Screening films with (001) faces by electron affinity

We look for a crystal with an electron affinity of 2.4 eV within 0.1 eV among 11 films with (001) faces. Each candidate gets its own HSE06@PBE calculation in GPAW. Before these calculations, PBEsol relaxes the crystal structures. For each candidate, the table gives the band gap known from earlier calculations.

```
candidate	crystal structure	film	band gap (eV)
Zr3Si3Se4O8(001)	–	8 Å, Se at the surface	1.2
TaAgS3(001)	Pnma	6.1 Å	1.6
TaAlO4(001)	P2/c	4.9 Å	4.6
PbTe(001)	rock salt	16.1 Å	1.1
Na2SO4(001)	Fddd	9.3 Å	6.6
YNbO4(001)	P2/c	5.3 Å	6.1
LiCl(001)	rock salt	15.4 Å	7.1
SnF2(001)	P4_12_12	6.2 Å	4.0
ZrNF(001)	P2_1/c	10.6 Å	2.5
BaSiN2(001)	Cmce	11.3 Å	3.1
LiInO2(001)	I4_1/amd	9.3 Å	2.3
```

To choose candidates, we use a trend from earlier results: among films with (001) faces, a larger band gap mostly comes with a smaller electron affinity.

We start with Na2SO4(001), which gives 1.8 eV. The value lies below the target, so the next candidate has a smaller band gap: YNbO4(001) at 6.1 eV, giving 2.4 eV. The result satisfies the target 2.4 eV, so the search ends here. It takes two runs.